Searching point defects in crystals that contain carbon for a target change in volume per atom

A change in volume per atom of 13.6 % is wanted, within 0.3 %. The candidates are 8 point defects in crystals that contain carbon. Each is calculated in turn, with PBEsol in Quantum ESPRESSO.

Values of distance to the site's neighbours from earlier calculations are available for all candidates. They are shown here.

```
candidate  crystal structure                      defect  mean distance to neighbours (Å)
Sc2BC2                I4/mmm  Ti-doped, cell of 25 atoms                             2.21
Tl2CO                   P3m1   N-doped, cell of 36 atoms                             2.26
SnC              zinc blende                     6.25% B                             2.20
MgAl2C2                P-3m1                       25% P                             2.40
TiSiC2                  P3m1  As-doped, cell of 48 atoms                             2.34
Si4SnC5                   Cm   B-doped, cell of 30 atoms                             1.92
Li2Fe2CS                P4mm  As-doped, cell of 24 atoms                             2.31
Hf2Mo2CN                Cmmm   P-doped, cell of 24 atoms                             2.35
```

Earlier results are available for point defects in crystals that contain carbon. They show that those with a larger distance to the site's neighbours mostly have a larger change in volume per atom, and the candidates are chosen accordingly.

1. The search begins with As-doped TiSiC2. It gives 2.9 %.
2. The value is too low. The next candidate, MgAl2C2 with 25% P, has a larger distance to the site's neighbours (2.40 Å). For it, 13.7 % is obtained.

This crystal meets the requirement. The search is finished after two runs.